# Search for the biaxial strain in the (0001) plane that gives SiSn (wurtzite) the wanted volume per atom

Here the question is at what biaxial strain in the (0001) plane the volume per atom of SiSn (wurtzite) comes to 27.4 Å³ within 0.1 Å³, and it is answered by WC calculations run in SIESTA. Runs are restricted to 0, +1, +2 and +3 %.

The search begins at +2 %, where the result is 28.2 Å³. Given that stretching a crystal usually gives it more volume, and that the value so far is too high, the next setting is +1 %. It gives 27.8 Å³. Next, 0 % is chosen as the available setting nearest to 0.0 %, where a straight line through the last two results meets the target. It gives 27.4 Å³. Since this is within the tolerance, no further runs are needed, and the search is complete after three runs.

Listed in the following table, in the order in which they were carried out, are all runs described above.

| strain (%) | volume per atom (Å³) |
|---|---|
| 2 | 28.2 |
| 1 | 27.8 |
| 0 | 27.4 |